I tried to identify which of 10 crystals that contain boron has a transverse speed of sound matching 3.448 km/s within 0.070 km/s. For this I ran PBEsol calculations in VASP 6.6.1, one candidate at a time.

Earlier calculations give the volume per atom for every candidate. I list them below.

| candidate | volume per atom (Å³) |
|---|---|
| AlB2Sb3 (I-4m2) | 21.392 |
| TiTaB2 (P4/mmm) | 11.604 |
| Sr2BN2Cl (R-3m) | 20.245 |
| Al2BAsP2 (Imm2) | 18.051 |
| ZrV2B6 (R-3m) | 8.563 |
| Lu2ZrB6 (R-3m) | 10.600 |
| In2BAsP2 (Imm2) | 20.770 |
| GaInBP3 (Imm2) | 18.449 |
| Ta2VB6 (R-3m) | 8.671 |
| B2SbP (P-4m2) | 14.487 |

Among crystals that contain boron, a larger volume per atom mostly goes with a lower transverse speed of sound, according to earlier results. This helped me decide which candidate to try. For Lu2ZrB6, the first candidate, I got a transverse speed of sound of 4.852 km/s. Because the result was too high, I looked for a larger volume per atom and chose Al2BAsP2 at 18.051 Å³. I got 4.352 km/s. The value was too high. I therefore picked AlB2Sb3, with a larger volume per atom of 21.392 Å³, and got 3.095 km/s. A linear estimate from the last two results pointed to a volume per atom of about 20.454 Å³. I picked Sr2BN2Cl, with 20.245 Å³, as the closest remaining crystal and obtained 2.256 km/s. The result of Sr2BN2Cl went against the trend I had assumed, which means the volume per atom does not explain everything. I continued with the remaining candidates. Since the result was below the target, I moved to a smaller volume per atom and tried GaInBP3 (18.449 Å³), which gave 3.484 km/s. I took this crystal as the answer, having made five runs.